For AlGa3As2P2 (Pmm2), the strain along [001] under uniaxial stress is sought at which the minimum direct gap equals 1.046 eV within a tolerance of 0.006 eV. The minimum direct gap is calculated with PBE using VASP 6.6.1. Calculations are available only at -1, 0, +1 and +2 %.

Starting at 0 %, the calculation gives 1.093 eV.

This is above the target. As a single run does not show which direction to take, a second run is made at +2 %. It gives 0.999 eV.

A linear estimate from the last two runs places the target at about +1.0 %. The run is made at +1 %, the nearest available setting, and gives 1.049 eV.

With this result inside the tolerance, the search is complete after three runs.